Aim: to find the biaxial strain in the (110) plane at which the density of Ba2LuCu3O6 (P4/mmm) reaches 6.671 g/cm³, within 0.020 g/cm³. Method: PET-OMat-S calculations in UPET 0.3.1. The protocol allows calculations at -2, -1, 0, +1 and +2 % and at no intermediate or further settings.

Starting at 0 %, the calculation yields 6.776 g/cm³.
At this stage the result is too high, and stretching a crystal usually lowers its density. Setting +1 % is therefore run next. It gives 6.678 g/cm³.
With this result inside the tolerance, the search is concluded.